The Fermi velocity of TaNbC2 (R-3m) is to reach 7.037 ×10⁵ m/s within 0.010 ×10⁵ m/s. The biaxial strain in the (0001) plane needed is found by calculations with PBEsol+SOC in GPAW 26.7.0. Crystal structures relaxed with PBE before these calculations. Of all settings, only 0, +1.2, +2.4 and +3.6 % can be used for runs.

The first run, at 0 %, gives 7.208 ×10⁵ m/s.

With the value from the extreme setting too high, the search moves inward to +1.2 %, which gives 7.037 ×10⁵ m/s.

That matches 7.037 ×10⁵ m/s within tolerance, and the search stops here, after two runs.